Using vdW-DF-C09 in SIESTA, we calculate the band gap of 8 crystals of space group I-4 one at a time until one reaches 0.818 eV, within 0.060 eV.

The formation energy of every candidate is already known from earlier calculations and is collected below.

| candidate | formation energy (eV/atom) |
|---|---|
| LiIn2AgTe4 | −0.35 |
| GaIn4Sb5 | −0.06 |
| GaInTe5 | −0.20 |
| GaIn4As5 | −0.22 |
| GaIn4P5 | −0.21 |
| AlGaSe5 | −0.50 |
| GaIn4N5 | −0.28 |
| LiH2N | −0.67 |

Within crystals of space group I-4, earlier results link a higher formation energy to a smaller band gap in most cases, which offers a guide for the search.

For AlGaSe5, the first candidate, the calculated band gap is 1.552 eV. This is too high, so a crystal with a higher formation energy is chosen next: LiIn2AgTe4, with a formation energy of −0.35 eV/atom. It gives 0.811 eV. That crystal meets the target within the tolerance, so the search concludes here, having taken two runs.